# Finding the pressure at which Si2GeC (P3m1) reaches the wanted lattice parameter a

The task is to find the pressure giving Si2GeC (P3m1) a lattice parameter a of 3.3203 Å, to within 0.0040 Å. Runs are done with PBEsol in Quantum ESPRESSO. The available settings are limited to 0, 2, 4 and 6 GPa.

The first run, at 0 GPa, gives 3.4093 Å. So far the result is too high, and pressure usually shortens the lattice parameters. The search therefore moves to 2 GPa, giving 3.3782 Å. A straight line through the last two runs reaches the target at about 5.7 GPa. The nearest available setting, 6 GPa, gives 3.3224 Å. That lies within tolerance of the target of 3.3203 Å. The search ends after three runs.

The runs described above are collected below in the order they were carried out.

```
pressure (GPa)	a (Å)
0	3.4093
2	3.3782
6	3.3224
```